The question addressed here is at which biaxial strain in the (001) plane the in-plane stress of Th2BrN2Cl (P2_1/m) reaches −2.47 GPa, within 0.40 GPa, and it is answered by r2SCAN+rVV10 calculations in the unnamed plane-wave code. Calculations are available only at -3, -1.5, +1.5 and +3 %, so the answer can be given only in terms of these settings.

The first setting tried is −3 %, which gives −5.09 GPa. The value obtained so far is too low, and since more stretching needs more tensile stress, the next run was placed at −1.5 %, which gave −2.38 GPa. This falls within the tolerance around the target of −2.47 GPa, so the search closes after two runs. Interpolation between the calculated points places the setting for exactly −2.47 GPa at about −1.55 %.